For Ga2In3As5 (R3m), the biaxial strain in the (11-20) plane that gives a density of 5.54 g/cm³, within 0.01 g/cm³, is sought with LDA calculations in CP2K 2026.2. Runs can be made at -0.8, 0, +0.8 and +1.6 % and at no other settings.

The first run, at 0 %, gives 5.60 g/cm³. So far the result is too high, and stretching a crystal usually lowers its density. The search therefore moves to +0.8 %: 5.54 g/cm³. The result lies within tolerance, and the search is complete after two runs.